Using GPAW 26.7.0 with WC, I went through 8 single layers one at a time to find one with an in-plane Young's modulus of 74 N/m, within 4 N/m.

Here is the mean nearest-neighbour distance for each candidate, taken from earlier calculations.

| candidate | mean nearest-neighbour distance (Å) |
|---|---|
| In2SeS | 2.578 |
| Ga2SeS | 2.407 |
| ReSeS | 2.433 |
| Tl2Se | 2.984 |
| Al2SeS | 2.383 |
| MoSeS | 2.439 |
| Tl2S | 2.871 |
| Tl2O | 2.513 |

Past results on single layers point one way. A larger mean nearest-neighbour distance usually comes with a lower in-plane Young's modulus, and that helps decide what to try.

I started with Tl2Se, which gives an in-plane Young's modulus of 10 N/m. Too low. Going to a smaller mean nearest-neighbour distance, I picked In2SeS (2.578 Å), which gives 54 N/m. The last two results, joined by a straight line, point to a mean nearest-neighbour distance of about 2.393 Å. Among the candidates left, Al2SeS is nearest, with 2.383 Å, and gives 76 N/m. So this crystal is the one, and no further candidates need checking.